For Mn2InB2 (Cmmm), we search for the share of Mn replaced by V that brings the lattice parameter a to 2.86 Å within 0.01 Å. Each run is a PBEsol calculation in GPAW 26.7.0. For this question the available settings are 0, 25, 50 and 100 %. Intermediate values cannot be run.

We start at 50 % and obtain 2.95 Å.

The value is above the target. With only one point we cannot tell the direction, so we try 100 % next and get 3.01 Å.

The direction was wrong. Going to the other side, to 25 %, gives 2.90 Å.

The result moved toward the target without reaching it. Going further, to 0 %, gives 2.86 Å.

The run at 0 %, with 2.86 Å, is within tolerance, so 0 % is the answer. In total we needed four runs.